**Selecting a crystal from the crystals that contain zinc by its band gap**

Calculations with VASP at the HSE06 level were carried out candidate by candidate to find which of 16 crystals that contain zinc has a band gap of 3.070 eV within 0.200 eV. The geometries were taken from earlier relaxations performed with r2SCAN. The previously known mean atomic masses of the candidates are collected in the following table.

```json
[
  {"candidate": "Mg3ZnO4", "structure": "P-43m", "mean atomic mass (u)": 25.3},
  {"candidate": "InGaZnO4", "structure": "Imma", "mean atomic mass (u)": 44.8},
  {"candidate": "Mg3Zn3Se5O", "structure": "R32", "mean atomic mass (u)": 56.7},
  {"candidate": "Zn6SeS5", "structure": "P3m1", "mean atomic mass (u)": 52.6},
  {"candidate": "ZnIn2SnO6", "structure": "P-6m2", "mean atomic mass (u)": 51.0},
  {"candidate": "KZnF3", "structure": "cubic perovskite", "mean atomic mass (u)": 32.3},
  {"candidate": "MgZnTe2", "structure": "P-4m2", "mean atomic mass (u)": 86.2},
  {"candidate": "ZnGeP2", "structure": "P-4m2", "mean atomic mass (u)": 50.0},
  {"candidate": "ZnCdCu4Ge2Se8", "structure": "Amm2", "mean atomic mass (u)": 75.6},
  {"candidate": "Mg2ZnHgTe4", "structure": "I-42m", "mean atomic mass (u)": 103.1},
  {"candidate": "Ti3ZnCdO8", "structure": "R3m", "mean atomic mass (u)": 34.6},
  {"candidate": "ZnCd4Te5", "structure": "R3m", "mean atomic mass (u)": 115.3},
  {"candidate": "Zn3HgTe2Se2", "structure": "P3m1", "mean atomic mass (u)": 101.2},
  {"candidate": "ZnSe", "structure": "P6_3mc", "mean atomic mass (u)": 72.2},
  {"candidate": "ZnSnO3", "structure": "Pnma", "mean atomic mass (u)": 46.4},
  {"candidate": "Zn2AlAgSe2S2", "structure": "Fmm2", "mean atomic mass (u)": 61.0}
]
```

In earlier results for crystals that contain zinc, crystals with a higher mean atomic mass mostly had a smaller band gap, which guides the selection here.

The search starts with ZnSe, which yields a band gap of 2.460 eV. Since the result falls short of the target, we moved to a lower mean atomic mass and calculated Zn2AlAgSe2S2 (61.0 u), obtaining 2.596 eV. With the result below the target, we turned to Zn6SeS5, whose mean atomic mass of 52.6 u is lower, and found 2.779 eV. A linear estimate from the last two results places the target near a mean atomic mass of 39.2 u. The closest remaining candidate is Ti3ZnCdO8, with 34.6 u. It gives 3.559 eV. On a linear estimate, the target should be met at a mean atomic mass near 45.9 u. ZnSnO3, with a mean atomic mass of 46.4 u, is the nearest of the remaining crystals and gives 3.058 eV. With this result, the search has found the crystal it was looking for, after five runs.